# Screening of crystals of space group C2/m for Young's modulus

Which of 11 crystals of space group C2/m has a Young's modulus of 41.2 GPa, to within 6.0 GPa? To answer this, the Young's modulus is calculated for individual candidates in turn, using PBE in SIESTA.

The following table summarises the volume per atom of the candidates, taken from earlier calculations.

```json
[
  {"candidate": "Ba2LaNbO6", "volume per atom (Å³)": 16.5},
  {"candidate": "Li2Cu2AgCl5", "volume per atom (Å³)": 21.7},
  {"candidate": "CdPbTe2", "volume per atom (Å³)": 32.1},
  {"candidate": "Na6ZnCd2", "volume per atom (Å³)": 28.8},
  {"candidate": "Ni2Cu3", "volume per atom (Å³)": 11.4},
  {"candidate": "Li3Cu2Cl5", "volume per atom (Å³)": 20.0},
  {"candidate": "Mg", "volume per atom (Å³)": 22.8},
  {"candidate": "LiAg3I4", "volume per atom (Å³)": 29.3},
  {"candidate": "MgS2", "volume per atom (Å³)": 21.3},
  {"candidate": "Sr2HfSnO6", "volume per atom (Å³)": 14.0},
  {"candidate": "Na4PtRuSb4", "volume per atom (Å³)": 26.0}
]
```

The selection relies on a trend seen in earlier results for crystals of space group C2/m: those with a larger volume per atom mostly have a lower Young's modulus. The initial candidate is LiAg3I4, which gives 31.5 GPa. With the result too low, a candidate with a smaller volume per atom is selected, namely Na6ZnCd2 at 28.8 Å³. It yields 17.0 GPa. Contrary to the rule of thumb, the result for Na6ZnCd2 is further from the target than before. This shows that the volume per atom is not all that matters, and the search goes on. With the result too low, a candidate with a smaller volume per atom is selected, namely Na4PtRuSb4 at 26.0 Å³. It yields 35.5 GPa. This crystal meets the target of 41.2 GPa within the tolerance and is the one sought.